## The mean nearest-neighbour distance of MgC2 (rutile) as a function of biaxial strain in the (110) plane

I now ask what biaxial strain in the (110) plane brings the mean nearest-neighbour distance of MgC2 (rutile) to 1.5518 Å, allowing a tolerance of 0.0005 Å. To find out, I carried out a series of MACE-MPA-0 calculations in MACE 0.3.16. Calculations are available only at the following settings: -0.8, 0, +0.8 and +1.6 %.

The first run, at 0 %, gives 1.5486 Å.

It is known that stretching a crystal usually moves its atoms apart. With the current value too low, this points me towards +1.6 %, where the result is 1.5549 Å.

The straight line through the previous two results meets the target near +0.81 %. I chose +0.8 % as the closest setting and obtained 1.5517 Å.

With this result inside the tolerance, no further runs are needed. The search took three runs.